## Matching a desired volume per atom within crystals of space group P2/m

The aim is to identify, from 8 crystals of space group P2/m, a crystal whose volume per atom equals 10.002 Å³ with a tolerance of 0.800 Å³. Candidates are calculated one after another with PBEsol+U in VASP 6.6.1.

Each candidate is listed below together with its mean atomic mass, which is known beforehand.

| candidate | mean atomic mass (u) |
|---|---|
| Si3GeO8 | 23.74 |
| SrYbMg4Sb4 | 84.49 |
| SrCaMg4Sb4 | 71.20 |
| SrEuMg4Sb4 | 82.38 |
| Ti3GeO8 | 28.69 |
| GeSn3O8 | 46.40 |
| Hf3GeO8 | 61.34 |
| BaSrMg4Sb4 | 80.92 |

The choice of candidates is guided by the observation, from earlier results for crystals of space group P2/m, that a higher mean atomic mass tends to coincide with a larger volume per atom. We begin with Si3GeO8, for which the volume per atom is 8.288 Å³. Since the result lies below the target, the next candidate should have a higher mean atomic mass. The choice is Ti3GeO8 (28.69 u), giving 10.474 Å³. Agreement with 10.002 Å³ is achieved within the tolerance, identifying this crystal as the one sought.